Picking a crystal with a given maximum atomic spin moment from crystals of space group P-3m1

Using PBE+D3(BJ) in VASP, we calculate the maximum atomic spin moment of 13 crystals of space group P-3m1 one by one until one comes within 0.030 μB of 1.188 μB. From previous calculations, we already know the mean nearest-neighbour distance of every candidate. They are listed below.

```
candidate  mean nearest-neighbour distance (Å)
VMoS4                                   2.3687
Hf2VS6                                  2.4801
Zr2VSnSe8                               2.6495
Al2CuSnO6                               1.9093
Hf3V2Te10                               2.7991
HfVS4                                   2.4492
NbReS4                                  2.4236
VSeS                                    2.3843
HfVSe4                                  2.5800
V2Se2S                                  2.2706
Hf2VSnSe8                               2.6391
ZrVO4                                   2.0375
Ti2VSnSe8                               2.5759
```

Earlier results for crystals of space group P-3m1 show that those with a larger mean nearest-neighbour distance mostly have a larger maximum atomic spin moment. We use that to pick the next candidate.

The first candidate, NbReS4, gives 0.317 μB.

That is too low. The next candidate, Hf3V2Te10, has a larger mean nearest-neighbour distance (2.7991 Å) and gives 1.390 μB.

A straight line through the last two results puts the target at a mean nearest-neighbour distance of about 2.7284 Å. Of the candidates left, Zr2VSnSe8 comes nearest (2.6495 Å), and it gives 1.360 μB.

That is too high. The next candidate, Ti2VSnSe8, has a smaller mean nearest-neighbour distance (2.5759 Å) and gives 1.231 μB.

The result is above the target, so we move to a smaller mean nearest-neighbour distance and try Hf2VS6, at 2.4801 Å. It gives 1.136 μB.

After five runs, the search ends without a hit. The results and the search rule point to a mean nearest-neighbour distance between 2.4801 Å and 2.5759 Å for the crystal we are after, and no candidate left on the list sits there. Closest result: Ti2VSnSe8, with 1.231 μB.